Screening crystals that contain molybdenum for a target minimum direct gap

Among 9 crystals that contain molybdenum, we look for one whose minimum direct gap lies within 0.03 eV of 1.00 eV. The calculations use GPAW at the RPBE level, one candidate at a time. Structural relaxation was carried out separately, using rev-vdW-DF2, before the properties were calculated. The candidates, with their known values of mean atomic mass, are as follows.

| candidate | structure | mean atomic mass (u) |
|---|---|---|
| WMoTe4 | Cm | 132 |
| MoTe2 | R3m | 117 |
| MoO3 | Pnma | 36 |
| MoTe2 | P6_3/mmc | 117 |
| WMoTe2Se2 | P3m1 | 115 |
| WMoTeSe3 | P3m1 | 107 |
| MoSiAs2O8 | Pm | 33 |
| MoSnS4 | P-6m2 | 57 |
| WMoTe4 | C2/m | 132 |

Earlier results for crystals that contain molybdenum show that those with a higher mean atomic mass mostly have a smaller minimum direct gap, and this guides the choice of the next candidate.

The calculation for WMoTe2Se2, the first candidate, yields a minimum direct gap of 1.11 eV.

The result lies above the target. We therefore move to a higher mean atomic mass and try MoTe2 (R3m) (117 u), which gives 1.09 eV.

Too high. The next choice is WMoTe4 (Cm), whose mean atomic mass of 132 u is higher, and it yields 1.00 eV.

The value is close enough to 1.00 eV, so this is the crystal required.